Search of crystals of space group P-3m1 for a specified value of minimum optical phonon frequency

Calculations with PET-MAD-S 1.6 in UPET 0.3.1 are carried out on 8 crystals of space group P-3m1, one at a time, to find one with a minimum optical phonon frequency of 45 cm⁻¹, within 2 cm⁻¹.

For all candidates, the volume per atom has already been calculated. The values are collected below.

```
candidate  volume per atom (Å³)
Rb4PdPtC4                25.940
SrAl2Ga2                 23.955
Mg2CdBi2                 28.614
Cu9Au2Pt                 12.878
ZrMoN2                   11.263
Sb3Se2S                  25.024
Ca2NF                    15.574
Pd2Pb3                   24.017
```

The selection of candidates is guided by earlier results for crystals of space group P-3m1, in which a larger volume per atom mostly goes with a lower minimum optical phonon frequency.

Rb4PdPtC4 is taken as the first candidate. The calculated minimum optical phonon frequency is 39 cm⁻¹.

This is too low, so a crystal with a smaller volume per atom is chosen next: Sb3Se2S, with a volume per atom of 25.024 Å³. It gives 46 cm⁻¹.

This crystal meets the criterion, and no further candidates need to be examined.